Identifying a crystal with a set volume per atom among crystals that contain iron

Which of 14 crystals that contain iron has a volume per atom of 24.38 Å³, within 0.50 Å³? We calculate volume per atom for one candidate at a time, at the PBE level with VASP.

Below, the candidates are listed with their known mean atomic mass.

<table>
<tr><th>candidate</th><th>mean atomic mass (u)</th></tr>
<tr><td>Fe4CoNi2Pd (P4/mmm)</td><td>63.3</td></tr>
<tr><td>La5FePb3 (P6_3/mcm)</td><td>152.4</td></tr>
<tr><td>TmAlFe (Amm2)</td><td>83.9</td></tr>
<tr><td>Sr4In13Fe3Au6 (P-6m2)</td><td>122.8</td></tr>
<tr><td>Nd2Mn3FeSi4 (P-4m2)</td><td>62.1</td></tr>
<tr><td>Fe5Ag5C2 (F-43m)</td><td>70.2</td></tr>
<tr><td>NdFe2Co2Ge2 (Pnnm)</td><td>74.2</td></tr>
<tr><td>CaMg2GaFe2 (P2_1/m)</td><td>45.0</td></tr>
<tr><td>FeCu2Sn (Amm2)</td><td>75.4</td></tr>
<tr><td>MnFeNi (Fmm2)</td><td>56.5</td></tr>
<tr><td>CaFe2As2 (I4/mmm)</td><td>60.3</td></tr>
<tr><td>Fe2SbP (P-6m2)</td><td>66.1</td></tr>
<tr><td>VFe2NiP2 (Pmc2_1)</td><td>47.2</td></tr>
<tr><td>Y2Fe3Co4B3 (P6/mmm)</td><td>51.1</td></tr>
</table>

Earlier results for crystals that contain iron indicate that those with a higher mean atomic mass mostly have a larger volume per atom, which is used to guide the search.

The first candidate, TmAlFe, gives a volume per atom of 17.52 Å³. Next is Sr4In13Fe3Au6, whose mean atomic mass of 122.8 u is higher. Its result is 24.14 Å³. This identifies the crystal sought, which concludes the search.